We calculate the mean nearest-neighbour distance of In3Sb2P (Imm2) with PBEsol in VASP at several values of the strain along [100] under uniaxial stress, and stop when it reaches 2.6376 Å within 0.0006 Å. We restrict the search to -1.5, -0.75, 0, +0.75 and +1.5 %, since the setup allows runs at these settings only.

We begin with a run at 0 %, which gives 2.6430 Å. The result so far is too high. Since stretching a crystal usually moves its atoms apart, the search moves to −0.75 %, which gives 2.6401 Å. A straight line through the last two runs reaches the target at about −1.40 %. The nearest available setting is −1.5 %, and it gives 2.6373 Å. This lies within the tolerance, and the search closes after three runs.